Here we search for the pressure that gives Ti6TaVC4 (Cm) a mean nearest-neighbour distance of 2.0645 Å, within 0.0010 Å, using PBE in the unnamed plane-wave code. Keep in mind that runs can be done at 0, 3, 6 and 9 GPa and nowhere in between.

Start with 0 GPa: the result is 2.0787 Å. The current value is too high. Since pressure usually brings the atoms closer together, we choose 6 GPa, and the result is 2.0642 Å. This meets the target within the tolerance, and the search ends.